This section determines the biaxial strain in the (001) plane required for TiSi2C3 (I-4m2) to reach an in-plane stress of 1.628 GPa within 0.300 GPa. All runs were performed in Quantum ESPRESSO 7.5 at the PBEsol level. Only the settings -1, -0.5, +0.5 and +1 % can be used for the runs.

Starting at -0.5 % gave -1.716 GPa. As the result is too low and more stretching needs more tensile stress, the search was moved accordingly. With +1 %, 3.275 GPa was obtained. A linear estimate from the last two results places the target near +0.51 %. The closest available setting is +0.5 %, which gave 1.660 GPa. This lies within the tolerance, and the search was completed.

All runs described above are listed in the following table in the order in which they were carried out.

| strain (%) | in-plane stress (GPa) |
|---|---|
| -0.5 | -1.716 |
| 1 | 3.275 |
| 0.5 | 1.660 |